The task is to find, among 11 crystals that contain chlorine, one with a density of 3.853 g/cm³, to within 0.100 g/cm³. Each candidate is calculated separately with LDA in CP2K. The mean atomic mass of each candidate is already known and is listed in the table below.

| candidate | structure | mean atomic mass (u) |
|---|---|---|
| Cs2LaAgCl6 | Fm-3m | 72.53 |
| CsCl | rock salt | 84.18 |
| Cs2AgSbCl6 | Fm-3m | 70.81 |
| BiSb2I2Cl | Pmc2_1 | 123.62 |
| K2Ge2Br3Cl3 | P-4m2 | 56.95 |
| CaClF | P4/nmm | 31.51 |
| ZrNCl | Pmmn | 46.89 |
| Ca2NCl | R-3m | 32.40 |
| SnSbCl | P3m1 | 91.97 |
| LaAgNCl | R3m | 74.06 |
| ZrTiN2Cl2 | Pmm2 | 39.67 |

Earlier data on crystals that contain chlorine show a tendency that helps here. Those with a higher mean atomic mass mostly also have a higher density, and the next candidate is chosen accordingly.

The search starts with LaAgNCl, which gives 6.403 g/cm³. The value is too high. A lower mean atomic mass should help, so Ca2NCl (32.40 u) is next. Its result is 2.999 g/cm³. A linear estimate from the last two results places the target near a mean atomic mass of 42.85 u. The closest remaining candidate is ZrTiN2Cl2, at 39.67 u. It gives 3.853 g/cm³. This crystal is the one that was looked for, so the search ends here.